Calculations with r2SCAN+D4 in the unnamed plane-wave code are used to determine the thickness of a film with (110) faces at which the electron affinity of BeTe (zinc blende) equals 3.528 eV, within a tolerance of 0.002 eV. Calculations can be carried out only at the following settings: 5.9, 9.9, 13.9 and 17.8 Å.

Starting at 9.9 Å, the value comes out as 3.531 eV. The result exceeds the target. With only one run, the direction is not yet known, so 17.8 Å is tried next, giving 3.443 eV. Since the results at 9.9 Å and 17.8 Å enclose the target, 13.9 Å is chosen next. The value there is 3.527 eV. This result lies within the tolerance of the target, and the search ends here.